We're searching for the shear strain between [11-20] and [0001] that gives BN (wurtzite) an isotopically pure lattice thermal conductivity at 300 K of 1143.77 W/(m K), plus or minus 2.00 W/(m K), by running PET-OMAD-S in UPET at several settings. Runs exist for 0, +0.75, +1.5 and +2.25 %. Those are the only settings we can pick from.

We start at 0 % and get 1176.56 W/(m K).

So the opening run was at the edge of the range, and it gave too high a value. There is no room to go further out, which means every remaining candidate is on one side. We take +0.75 % next and get 1153.16 W/(m K).

That went the right way without reaching the target. Going further, to +1.5 %, gives 1144.61 W/(m K).

That meets the target of 1143.77 W/(m K) within the tolerance. The search took three runs in total.